**Biaxial strain in its plane and the electron affinity of MoS2 (single layer)**

This section asks one question. What biaxial strain in its plane gives MoS2 (single layer) an electron affinity of 4.01 eV, within 0.02 eV? Runs with PBE in ABINIT settle it. The available settings are -2.4, -1.2, 0, +1.2 and +2.4 %. No others can be used.

At 0 %, the first run yields 4.28 eV. This value is too high. With only one run, the direction is open. A second run at +1.2 % gives 4.47 eV. A straight line through the last two runs reaches the target at about −1.7 %. The nearest available setting is −1.2 %. It gives 4.07 eV. The value moved the right way but has not reached the target. We continue to −2.4 %. It yields 4.02 eV. This is close enough to the target of 4.01 eV. The search stops here.